## Searching for a wanted change in volume per atom across cadmium-doped crystals

Among 12 cadmium-doped crystals, we look for one whose change in volume per atom comes to −1.521 %, allowing 0.200 % either way. We calculate the change in volume per atom with r2SCAN+rVV10 in the unnamed code, one crystal at a time.

The following table gives one value per candidate: its distance to the site's neighbours, as found in earlier calculations.

```
candidate     crystal structure                      defect  mean distance to neighbours (Å)
AlGa2InSbAs3                 Cm  Cd-doped, cell of 32 atoms                             2.62
Ga3InP4                    Amm2  Cd-doped, cell of 32 atoms                             2.48
Ge2Sb4Te7Se                  Cm  Cd-doped, cell of 28 atoms                             3.01
MgZnGeSnO6                   R3  Cd-doped, cell of 40 atoms                             2.14
GaSb                zinc blende  Cd-doped, cell of 54 atoms                             2.73
SnS2                  CdI2 type  Cd-doped, cell of 27 atoms                             2.64
In3AgP2Se2                P-4m2  Cd-doped, cell of 32 atoms                             2.54
Y2ZnNiO6                    R-3  Cd-doped, cell of 40 atoms                             2.20
LaYAl2O6                    R32  Cd-doped, cell of 40 atoms                             2.14
Ta2O5                      C2/c  Cd-doped, cell of 28 atoms                             2.23
Cs3K2AgSb2                 R-3m  Cd-doped, cell of 32 atoms                             2.71
Nb3Sn                     Pm-3n  Cd-doped, cell of 32 atoms                             2.97
```

Among cadmium-doped crystals, a larger distance to the site's neighbours mostly goes together with a smaller change in volume per atom, as earlier results show. This gives us a useful hint for choosing the next candidate.

First we take Cd-doped AlGa2InSbAs3, for which the change in volume per atom is −0.422 %. The result is above the target. Moving to a larger distance to the site's neighbours leads to Cd-doped GaSb, whose distance to the site's neighbours is 2.73 Å. The calculation gives 0.555 %. Here the rule of thumb fails: Cd-doped GaSb takes us away from the target. The distance to the site's neighbours is a useful guide, but not the only thing that counts. We go on to the next step. Since the value exceeds the target, the next candidate should have a larger distance to the site's neighbours. The calculation for Cd-doped Ge2Sb4Te7Se, whose distance to the site's neighbours is 3.01 Å, gives −1.492 %. This matches the target of −1.521 %, so this crystal is the one we were looking for. The search took three runs.